# Screening crystals of space group P-43m for a given estimated Vickers hardness

We searched 12 crystals of space group P-43m for an estimated Vickers hardness of 12.76 GPa within 0.70 GPa, calculating one candidate at a time with LDA in VASP. The table lists the bulk modulus of each candidate, taken from earlier calculations.

```
candidate  bulk modulus (GPa)
Ga4SbAs3                   69
Ga3InAs4                   70
B4AsN3                    282
In4As3P                    62
In4PN3                    118
InB3N4                    292
B4As3N                    178
SiSn3C4                   162
Al4PN3                    162
Ga4Sb3As                   59
Ga4PN3                    157
Si3SnC4                   203
```

Following earlier results for crystals of space group P-43m, in which a higher bulk modulus mostly came with a higher estimated Vickers hardness, the choice is made accordingly.

The first candidate is SiSn3C4, with an estimated Vickers hardness of 15.96 GPa. Above the target, hence In4PN3 next, whose bulk modulus of 118 GPa is lower. Result: 6.61 GPa. By a straight line through the last two results, the target lies at a bulk modulus of about 147 GPa. The closest remaining crystal, Ga4PN3 (157 GPa), gives 12.87 GPa. That is within tolerance. This crystal is the one looked for, and the search ends.